I searched 16 crystals of space group P3m1 for a density of 3.61 g/cm³, allowing 0.20 g/cm³. The calculations were made with PET-OMAD-S+D3(BJ) in UPET, one candidate after another. The table below lists the mean atomic mass of each candidate, which was known beforehand:

\begin{tabular}{lr}
\hline
candidate & mean atomic mass (u) \\
\hline
Al4TeSeS2 & 47.33 \\
Mo2TeSe3 & 92.74 \\
Zn5HgTe3Se3 & 95.60 \\
Al2GaAs3 & 58.08 \\
AlGaIn4As6 & 83.79 \\
Mg6Cd2Se3S5 & 47.99 \\
W2SeS3 & 90.47 \\
YScAl2In2N6 & 41.79 \\
AlIn2As3 & 80.23 \\
AlGaPN & 35.42 \\
Y2Al3GaN6 & 34.38 \\
TiSiC2 & 24.99 \\
ZrPbN2 & 81.61 \\
Ga5In3N8 & 50.32 \\
Si4SnC5 & 29.11 \\
ZnBeO2 & 26.60 \\
\hline
\end{tabular}

To choose the next candidate, I relied on earlier results for crystals of space group P3m1: those with a higher mean atomic mass mostly show a higher density.

The first candidate was YScAl2In2N6, for which the density came out as 6.35 g/cm³.

As the value was too high, I moved to TiSiC2, whose mean atomic mass of 24.99 u is lower. It gave 3.65 g/cm³.

The search can stop here, as this crystal matches the target value, 3.61 g/cm³.